Here we look for a crystal among 12 crystals of space group Pm with a band gap of 2.17 eV, within 0.08 eV, calculating the band gap with TPSS in VASP 6.6.1 candidate by candidate.

The mean atomic mass of each candidate is already known and listed below.

| candidate | mean atomic mass (u) |
|---|---|
| Al4GaInN6 | 31.38 |
| Al2In2BiAs3 | 89.67 |
| In4As3P | 89.38 |
| MgZnCd8Se10 | 88.93 |
| AlGaIn2N4 | 47.80 |
| Al2Ga3InN6 | 38.50 |
| TiSn2Pb3O9 | 70.06 |
| Al5InN6 | 27.81 |
| HfTiSiGe | 81.77 |
| Al2In2SbAs3 | 78.77 |
| Ta2W3C2N3 | 97.95 |
| Sb2As2Te5Se | 111.03 |

In earlier results for crystals of space group Pm, the ones with a higher mean atomic mass mostly had a smaller band gap. This serves as a guide for the search.

The first candidate is Ta2W3C2N3, and its band gap comes out as 0.00 eV. Too low. Moving to a lower mean atomic mass, the next choice is Al5InN6 (27.81 u), which yields 2.14 eV. The result falls within the tolerance, so this crystal is the answer and no more candidates need checking.